In this exercise we ask at which biaxial strain in the (001) plane the mean nearest-neighbour distance of TaNbAl2N4O2 (P1) reaches 1.8326 Å, within 0.0009 Å. We answer it with PBE calculations in VASP. The available settings are limited to -2, -1, 0, +1 and +2 %.

The first run, at -2 %, gives 1.8287 Å.

The current value is too low, and stretching a crystal usually moves its atoms apart. Both together point to 0 % as the next setting. Running it gives 1.8366 Å.

From the last two results, a straight line suggests about -1.0 %. So we try -1 %, the nearest available setting. The result is 1.8323 Å.

This is within the tolerance, so the search ends here.

For reference, here are all the runs from this exercise, in the order they were carried out.

```
strain (%),mean nearest-neighbour distance (Å)
-2,1.8287
0,1.8366
-1,1.8323
```